Among 15 crystals that contain sodium, we seek one whose band gap is 1.9 eV, to within 0.2 eV. Runs in Elk 10.4.9 with LDA give the band gap candidate by candidate. These calculations use structures relaxed earlier with PBEsol. The mean atomic mass of each candidate, known beforehand, appears below.

```
candidate           mean atomic mass (u)
NaInBrCl (P4mm)                       63
Na2InSn (F-43m)                       70
Na3CaYSe4 (P-43m)                     57
NaSr (CsCl type)                      55
Na3ClO (Pm-3m)                        24
Na2HCl (R-3m)                         21
NaSb (P4/mmm)                         72
NaF (rock salt)                       21
Na5Mg (P-62m)                         23
NaHg2 (P6/mmm)                       141
Na2InPb (F-43m)                       92
Na2LiCuSe2 (P-6m2)                    46
NaZnP (P4/nmm)                        40
Na2BrCl (P4/mmm)                      40
NaMg4As2P (P4/mmm)                    38
```

Earlier results on crystals that contain sodium guide the selection. Where the mean atomic mass is higher, the band gap is mostly smaller.

The search begins with NaSb, whose band gap is 0.0 eV. Since the value is too low, we choose NaZnP, whose mean atomic mass is lower at 40 u. Its result is 0.8 eV. The result falls short of the target. We move to a lower mean atomic mass and pick Na2HCl (21 u), which gives 3.7 eV. The last two results, joined by a straight line, call for a mean atomic mass near 33 u. Among the candidates left, NaMg4As2P at 38 u comes nearest and gives 0.6 eV. By a straight line through the last two results, the target lies near a mean atomic mass of 31 u. Closest among those left is Na3ClO with 24 u, and it gives 2.0 eV. This crystal is the one the search looks for, and the search ends after five runs.